# Share of Te replaced by Se as a means of setting the mean nearest-neighbour distance of AlAgSiTe4 (I-4)

At which share of Te replaced by Se does the mean nearest-neighbour distance of AlAgSiTe4 (I-4) come to 2.359 Å, within 0.010 Å? This question is addressed by r2SCAN calculations performed with the unnamed plane-wave code. The search is restricted to the discrete settings 0, 25, 50, 75 and 100 %.

A first run is performed at 50 % and gives 2.444 Å.

The value is too high. Since one run alone does not show which way to proceed, a further run is made at 100 %, which yields 2.361 Å.

The target is reproduced within the tolerance, and the search terminates at this point.